**Screening crystals of space group R3m for a specified density**

The question in this section is which of 13 crystals of space group R3m has a density of 4.474 g/cm³, to within 0.200 g/cm³. The density was calculated one candidate at a time with PET-MAD-S 1.6 in UPET.

The following table lists the known mean atomic mass of each candidate.

```
candidate     mean atomic mass (u)
BaAsH                         71.1
Ga2In2SbAs3                   89.5
BaPH                          56.4
Li2HN                          7.2
NbTlGeC                       95.5
ScInCdO4                      48.0
BaSbH                         86.7
AlSbAsN                       59.4
Ga4SbAsP4                     59.9
ZrSi8SnC10                    27.7
Cd6Hg2Te6SeS                 122.0
HfSiSn2O8                     47.7
TaGe2B                        84.3
```

Previous results indicate that, for crystals of space group R3m, those with a higher mean atomic mass tend to have a higher density as well. I used this to select the candidates. For the first candidate, Li2HN, the density is 1.451 g/cm³. As this is too low, a crystal with a higher mean atomic mass was needed, and BaPH, at 56.4 u, gives 3.829 g/cm³. A linear estimate based on the last two results suggests a mean atomic mass of about 69.7 u. Of the remaining crystals, BaAsH (71.1 u) lies nearest to this, and its result is 4.539 g/cm³. Since this is within the tolerance, the search ended here with the crystal that was being looked for, having needed three runs.